At what share of As replaced by N does the volume per atom of AlAs (zinc blende) come to 19.045 Å³, within 0.600 Å³? This is settled by calculations with PBEsol in VASP 6.6.1. Runs could be performed at 0, 25, 50, 75 and 100 % and at no other settings.

The first run, at 75 %, gives 13.026 Å³. The value falls short of the target, and the way to go is not yet known. A run at 25 % gives 18.939 Å³. The result meets the target of 19.045 Å³ within the tolerance, so the search stops here.